# Finding the biaxial strain in its plane that gives VNi3Te8 (single layer) a target maximum atomic spin moment

Target: a maximum atomic spin moment of 1.219 μB for VNi3Te8 (single layer), within 0.030 μB. The biaxial strain in its plane is varied in LDA runs with SIESTA 5.4.2. The structures were relaxed beforehand with PBEsol, a different method. Settings are limited to 0, +0.75, +1.5 and +2.25 %.

At 0 %, the first run gives 0.765 μB. The opening run took the outermost setting and fell short of the target. This leaves a single direction open. Moving to +0.75 % gives 1.047 μB.

From the last two runs, a straight line points to about +1.21 %. Running at the nearest setting, +1.5 %, gives 1.238 μB. That is close enough to the target of 1.219 μB, and the search stops after three runs.